Problem: at which biaxial strain in the (001) plane does the density of Ta2CoO6 (C2/m) reach 7.718 g/cm³, within 0.010 g/cm³? Calculations with CHGNet 0.3.0 in the chgnet package answer this. Runs can be carried out at -2.4, -1.6, -0.8 and 0 % and at no other setting.

Starting at 0 % gives 7.543 g/cm³. The last result is too low, and stretching a crystal usually lowers its density. Accordingly, −0.8 % is tried next. It yields 7.614 g/cm³.

Fitting a straight line to the last two runs gives roughly −1.97 %. The closest setting is −1.6 %, where the value is 7.678 g/cm³. The linear estimate from the last two runs is about −2.10 %. The next run is at the nearest setting, −2.4 %, and gives 7.746 g/cm³. Between −2.4 % and −1.6 % there is no further setting, and the target 7.718 g/cm³ falls between their results. Neither is within the tolerance. The best available setting is −2.4 %, which gives 7.746 g/cm³. Interpolating linearly gives an estimate of about −2.07 %.